At which biaxial strain in the (0001) plane does AlGa2N3 (P3m1) reach a density of 5.300 g/cm³, within 0.010 g/cm³? We answer that by running SevenNet-l3i5+D3(BJ) calculations in SevenNet. The runs are limited to -1.5, -0.75, 0, +0.75 and +1.5 %, with nothing in between.

First try: -0.75 %, which gives 5.244 g/cm³.

So far the result is too low. The physics helps here: stretching a crystal usually lowers its density. Following that, we pick -1.5 %, which comes out at 5.303 g/cm³. This is close enough to 5.300 g/cm³, within the tolerance, so the search is done after two runs.